The aim is to find, among 16 selenium-doped crystals that contain phosphorus, one with a substitution energy of 0.407 eV, to within 0.040 eV. Candidates are calculated one after another with PBE, using VASP 6.6.1. The table below collects the distance to the site's neighbours for every candidate, as found in earlier calculations.

| candidate | crystal structure | defect | mean distance to neighbours (Å) |
|---|---|---|---|
| Ga3Sb2P | P3m1 | Se-doped, cell of 36 atoms | 2.7073 |
| MoP | WC type | Se-doped, +2% biaxial strain in the (0001) plane, cell of 36 atoms | 2.5366 |
| Zn3Sn2PbP6 | P-4m2 | Se-doped, cell of 24 atoms | 2.6510 |
| BaPtP | P2_13 | Se-doped, cell of 24 atoms | 2.6654 |
| Al4SbAsP2 | P-42m | Se-doped, cell of 32 atoms | 2.5893 |
| Na2Re2AsP | P4mm | Se-doped, +3% biaxial strain in the (001) plane, cell of 24 atoms | 2.5526 |
| Ga4AsP3 | R-3m | Se-doped, cell of 32 atoms | 2.5492 |
| Al5GaAs3P3 | Cm | Se-doped, cell of 24 atoms | 2.5705 |
| In3SbP2 | P3m1 | Se-doped, cell of 24 atoms | 2.7889 |
| InP | zinc blende | Se-doped, cell of 32 atoms | 2.7612 |
| Al2AsP | P3m1 | Se-doped, +1.2% biaxial strain in the (0001) plane, cell of 36 atoms | 2.5729 |
| NiPS | P2_13 | Se-doped, cell of 24 atoms | 2.3804 |
| Al3In3Sb4P2 | P3m1 | Se-doped, cell of 36 atoms | 2.8097 |
| Al6Sb2As3P | Cm | Se-doped, cell of 36 atoms | 2.6057 |
| CsMn2P2 | I4/mmm | Se-doped, cell of 25 atoms | 2.4000 |
| Ga3In3As2P4 | P3m1 | Se-doped, cell of 36 atoms | 2.7233 |

Earlier results for selenium-doped crystals that contain phosphorus show that those with a larger distance to the site's neighbours mostly have a lower substitution energy. This guides the choice of the next candidate. We start with Se-doped Ga3In3As2P4. Its substitution energy comes out as -0.100 eV. The result is too low. We move to a crystal with a smaller distance to the site's neighbours, Se-doped Al4SbAsP2 (2.5893 Å), which gives 0.333 eV. A straight line through the last two results puts the target at a distance to the site's neighbours of about 2.5664 Å. Of the crystals left, Se-doped Al5GaAs3P3 comes nearest, at 2.5705 Å, and gives 0.380 eV. So this crystal meets the target 0.407 eV, and no further candidates need to be checked.